Finding the thickness of a film with (110) faces that gives TiO2 (I4_1/amd) the wanted electron affinity

Task: find the thickness of a film with (110) faces at which the electron affinity of TiO2 (I4_1/amd) reaches 3.73 eV, within 0.02 eV. We answer this with HSE06 calculations in the unnamed plane-wave code. We did not relax the structures with the same method. The relaxation was done before, with PBEsol. You can run the calculation at 4, 6.7, 9.3 and 12 Å, but at no other setting.

The search starts at 9.3 Å, with a result of 3.91 eV.

The result is above the target. To find the direction, we run at 4 Å. This gives 3.50 eV.

The results at 4 Å and 9.3 Å bracket the target. Next we run at 6.7 Å, between the two. It gives 3.72 eV.

This is close enough to 3.73 eV. We stop after three runs.